The task: among 11 crystals of space group Pmm2, find a crystal with a maximum zone-centre phonon frequency without LO shift of 368.0 cm⁻¹, within 10.0 cm⁻¹. CP2K 2026.2 with PBE+D3(BJ) calculates one candidate after another.

Each candidate comes with a known mean atomic mass, as listed below:

```
candidate   mean atomic mass (u)
CdSnTeSe                   109.4
CdPbTeSe                   131.5
Cd3HgSe2S2                  95.0
CdHgTeSe                   129.9
ZnCdTeSe                    96.1
Al4SbAs3                    56.8
SrCaPI                      71.4
GaInSbN                     80.1
AlInBiAs                   106.4
GaSbAsN                     70.1
CdHgPCl                     94.9
```

Earlier results for crystals of space group Pmm2 show that those with a higher mean atomic mass mostly have a lower maximum zone-centre phonon frequency without LO shift, and this guides the choice of the next candidate.

We begin with CdHgTeSe and obtain 173.1 cm⁻¹. Since the value is too low, we choose CdHgPCl, with a lower mean atomic mass of 94.9 u. The calculation gives 371.8 cm⁻¹. So the search ends here, with the crystal it looks for.